The task here is to pick out, from 13 crystals of space group Cm that contain phosphorus, one with a density of 2.747 g/cm³ to within 0.070 g/cm³. The density is calculated one crystal after another, using r2SCAN in the unnamed code.

Each candidate's mean atomic mass is already available. The list:

```json
[
  {"candidate": "AlGa3B2P6", "mean atomic mass (u)": 36.97},
  {"candidate": "Al3Ga2InAs5P", "mean atomic mass (u)": 61.73},
  {"candidate": "In6SbAs4P", "mean atomic mass (u)": 95.11},
  {"candidate": "Ga2In4As3P3", "mean atomic mass (u)": 76.37},
  {"candidate": "AlGa5As3P2N", "mean atomic mass (u)": 56.36},
  {"candidate": "In6SbAs3P2", "mean atomic mass (u)": 91.45},
  {"candidate": "AlGaInAsP2", "mean atomic mass (u)": 58.07},
  {"candidate": "In4SbPN2", "mean atomic mass (u)": 80.00},
  {"candidate": "Sc2AlBP4", "mean atomic mass (u)": 31.45},
  {"candidate": "Ag10P2S8ICl3", "mean atomic mass (u)": 67.93},
  {"candidate": "AlGa3In2P6", "mean atomic mass (u)": 54.30},
  {"candidate": "Ag10P2S8I3Cl", "mean atomic mass (u)": 75.55},
  {"candidate": "In6SbAsP4", "mean atomic mass (u)": 84.12}
]
```

Guide for the choice: in earlier results for crystals of space group Cm that contain phosphorus, those with a higher mean atomic mass mostly also have a higher density.

Al3Ga2InAs5P goes first and comes out at 4.404 g/cm³.

That's too high, so next is a crystal with a lower mean atomic mass: Sc2AlBP4, at 31.45 u. It gives 2.709 g/cm³.

This result fits, so this crystal is the answer and the search ends.